The aim is to find the biaxial strain in the (0001) plane that brings the density of GeC (wurtzite) to 6.003 g/cm³, to within 0.020 g/cm³. Calculations use PET-OMAD-S+D3(BJ) in UPET. We can run at -1, 0, +1 and +2 % only.

Starting at -1 %, the calculation yields 6.126 g/cm³.
The value so far is too high. Since stretching a crystal usually lowers its density, the next run uses +1 %, which gives 5.908 g/cm³.
Linearly, the last two runs point to about +0.1 %. Running at 0 %, the nearest available, yields 6.016 g/cm³.
Since this falls within the tolerance, no further run is needed.